## Choosing the biaxial strain in the (0001) plane for a desired density in Li2TaNbO6 (R3)

At which biaxial strain in the (0001) plane does the density of Li2TaNbO6 (R3) come to 6.17 g/cm³, within 0.01 g/cm³? This is determined here with PBEsol calculations carried out in Quantum ESPRESSO 7.5. Runs can be carried out only at -1.6, -0.8, 0, +0.8 and +1.6 %, so the answer has to be found among these settings.

The initial run is made at +0.8 % and gives 6.03 g/cm³. Stretching a crystal usually lowers its density, as is known from physics. With the current value too low, this fixes the side on which the next setting lies, and -0.8 % was therefore run. Its result was 6.17 g/cm³. This is close enough to the target to end the search, which took two runs in total.